## Selection of a crystal by formation energy from crystals of space group I-4

Among 9 crystals of space group I-4, a crystal with a formation energy of -0.42 eV/atom, within 0.01 eV/atom, was sought. Candidates were calculated one after another with PBE+D3 in SIESTA 5.4.2.

The following table gives the volume per atom of the candidates, as found in earlier calculations.

| candidate | volume per atom (Å³) |
|---|---|
| AlGa4P5 | 20.800 |
| AlGaAg2Te4 | 30.942 |
| AlGa4N5 | 11.458 |
| In5AsP4 | 26.820 |
| AlGa4As5 | 23.596 |
| Mg2SiSnP4 | 23.124 |
| Cu2HgSiSe4 | 23.086 |
| Ga5AsP4 | 21.445 |
| AlGa4Sb5 | 29.795 |

Earlier results for crystals of space group I-4 had shown that those with a larger volume per atom mostly had a higher formation energy. This guided the choice of candidates.

First, AlGa4N5 was calculated, giving -0.88 eV/atom. The value lay below the target. Mg2SiSnP4, with a larger volume per atom of 23.124 Å³, was calculated next and gave -0.41 eV/atom. The result matched the target of -0.42 eV/atom within the tolerance, so this crystal was the one sought.